The target was a density of 4.797 g/cm³, within 0.020 g/cm³, for SiGeSn2 (C2/m), to be reached by choosing the biaxial strain in the (100) plane. The calculations were done with PBE in VASP. The settings open to the runs were limited to 0, +1.5, +3 and +4.5 %.

The first calculation was done at +4.5 % and gave 4.580 g/cm³. At this point the result was too low. It is known that stretching a crystal usually lowers its density, so the search moved to +3 %. This gave 4.689 g/cm³. A straight line through the last two runs reached the target at about +1.5 %. The nearest available setting was +1.5 %, which gave 4.798 g/cm³. The result matched the target of 4.797 g/cm³ within the tolerance, and no further runs were made.